You vary the pressure for ScAlO3 (R32) until its lattice parameter c comes to 13.66 Å within 0.01 Å. The calculations run in SIESTA with revPBE. You can run the calculation only at 0, 2, 4 and 8 GPa.

A first calculation at 4 GPa gives 13.61 Å. The current value is too low. From physics we know that pressure usually shortens the lattice parameters, so 0 GPa is the sensible next choice. It yields 13.73 Å. Drawing a straight line through the last two results puts the target near 2.3 GPa. The run at 2 GPa, the nearest setting, gives 13.66 Å. The value is within the tolerance, and the search ends after three runs.